Calculations with PBEsol in GPAW are used to find the pressure at which Li2Se (antifluorite) has a lattice parameter a of 5.7185 Å, to within 0.0200 Å. No settings other than 0, 2, 4, 6 and 8 GPa were considered in the runs.

At 4 GPa, the first run yields 5.7940 Å.

It is known that pressure usually shortens the lattice parameters. As the current value is too high, 6 GPa is run next and gives 5.7230 Å.

The target of 5.7185 Å is met within the tolerance, and the search is stopped.